This entry searches for the strain along [100] under uniaxial stress at which Zn4TeSe2S (Pmm2) has a density of 5.253 g/cm³, within 0.004 g/cm³. All runs use PBEsol in VASP 6.6.1. Runs are available only at -2, -1, 0, +1 and +2 %.

Starting at -1 % gives 5.276 g/cm³. The value so far is too high. Since stretching a crystal usually lowers its density, the next setting is 0 %. It gives 5.254 g/cm³. This meets the target of 5.253 g/cm³. No further runs.